We want to find the pressure at which Ce (fcc) has a volume per atom of 23.79 Å³, allowing 0.30 Å³ either way. Each run is a calculation with r2SCAN in the unnamed code. Runs are available at -2, -1, 0, 0.3, 0.7, 1.5, 3, 5, 7.5 and 10 GPa and at no other settings.

We start at 5 GPa and get 23.15 Å³. A value that is too low can be corrected with some basic physics: pressure lowers the volume per atom. So we move to 1.5 GPa. This gives 24.57 Å³. A linear estimate from the last two runs points to about 3.42 GPa. The nearest setting available is 3 GPa, and there the result is 23.91 Å³. That result is close enough to 23.79 Å³, and we can stop.